The in-plane stress of Al2InN3 (Cmc2_1) is to be brought to 3.8 GPa, within 0.8 GPa, by varying the biaxial strain in the (001) plane. Each run is a PET-OMat-S calculation in UPET. The accessible settings are limited to -2, -1, +1 and +2 %.

First run: −1 %, giving −3.9 GPa. +2 % is chosen next, because the value is too low and more stretching needs more tensile stress. It gives 6.8 GPa. The last two runs give a linear estimate of about +1.2 %. At +1 %, the nearest available setting, the result is 3.6 GPa. This matches the target of 3.8 GPa within the tolerance, so the search ends after three runs.